The aim is to find the biaxial strain in the (0001) plane at which the mean nearest-neighbour distance of Sc6FeSb2 (P-62m) reaches 2.7847 Å, within 0.0020 Å. This is determined by calculations with PBEsol in VASP 6.6.1. The setting can take only the values -3, -2, -1 and 0 %, and no others are available for calculation.

The first run, at 0 %, gives 2.7989 Å. At this stage the result was too high. It is known that stretching a crystal usually moves its atoms apart. Accordingly, the search moved to -1 %, where the calculated value was 2.7849 Å. This satisfies the tolerance. In total the search comprised two runs.